We search for the share of C replaced by B that brings the mean nearest-neighbour distance of Co2C (Pnnm) to 1.9807 Å, with a tolerance of 0.0300 Å. Each run uses PBEsol in the unnamed code. The choice of settings is limited to 0, 50, 75 and 100 %.

The search begins at 100 %, with a result of 2.0717 Å. The first result, taken at an end of the range, was too high. This leaves only one direction open. Running with 75 % gives 1.9067 Å. Between the neighbouring settings 75 % and 100 % the result passes the target of 1.9807 Å, yet neither falls within the tolerance. The closer one is 75 %, at 1.9067 Å. By linear interpolation the target would be reached at about 86 %.